For GaTlBi2 (P4/mmm), the biaxial strain in the (001) plane is to be found at which the mean nearest-neighbour distance equals 3.3650 Å within 0.0050 Å. To this end, a series of calculations is performed in VASP with PBEsol. Runs were possible at -1, 0, +1 and +2 % only, and the discussion below is confined to these settings.

As a starting point, the calculation at 0 % gives 3.3340 Å.

At +2 %, the calculation gives 3.4011 Å. This setting was selected because the preceding value was too low and because stretching a crystal usually moves its atoms apart.

A linear estimate based on the last two runs places the target near +0.9 %. The closest setting that can be used is +1 %, and there the result is 3.3678 Å.

The deviation from the target is within the tolerance. The search is accordingly complete after three runs.

For reference, the following table lists every run in the sequence in which it was performed.

| strain (%) | mean nearest-neighbour distance (Å) |
|---|---|
| 0 | 3.3340 |
| 2 | 3.4011 |
| 1 | 3.3678 |